Among 11 films that contain oxygen, one is sought whose electron affinity equals 1.613 eV to within 0.100 eV. Candidates are calculated one by one with r2SCAN in VASP. The geometries come from an earlier relaxation with PBEsol.

For each candidate, the band gap is already available from previous calculations.

| candidate | crystal structure | film | band gap (eV) |
|---|---|---|---|
| TaInO4(010) | P2/c | 17.4 Å | 3.8 |
| La3YO6(010) | Cm | 7.7 Å | 3.4 |
| ZrSiO4(110) | F-43m | 8.8 Å | 1.5 |
| HfTiO4(001) | P2/c | 10.1 Å | 2.6 |
| ZnO(001) | rock salt | 17.1 Å | 1.4 |
| MgGeO3(0001) | R-3 | 9.2 Å | 4.6 |
| WO3(100) | P4/ncc | 5.3 Å | 2.9 |
| Al2O3(11-20) | R-3c | 9.6 Å | 4.0 |
| Bi2SeO2(100) | I4/mmm | 7.7 Å | 1.7 |
| In2O3(0001) | R-3c | 9.7 Å | 1.9 |
| Gd2O3(0001) | P-3m1 | 17.5 Å | 4.3 |

Earlier results for films that contain oxygen show that those with a larger band gap mostly have a smaller electron affinity. This guides the choice. The search starts with In2O3(0001), which gives 4.868 eV. The result exceeds the target. The next candidate should have a larger band gap, and MgGeO3(0001), at 4.6 eV, is chosen. It yields 1.599 eV. The target was 1.613 eV. This crystal meets it within the tolerance, so the search stops here.